The electron affinity of MgTe (wurtzite) is to be brought to 3.37 eV, within 0.01 eV, by choosing the thickness of a film with (10-10) faces. PBE calculations in GPAW 26.7.0 are used. Calculations are available only at 4, 8, 12 and 16 Å.

The first run, at 4 Å, gives 2.96 eV. A result that is too low at an extreme setting leaves settings on one side only. The search therefore continued with 12 Å. This run gave 3.38 eV. This is within the tolerance, and the search ended.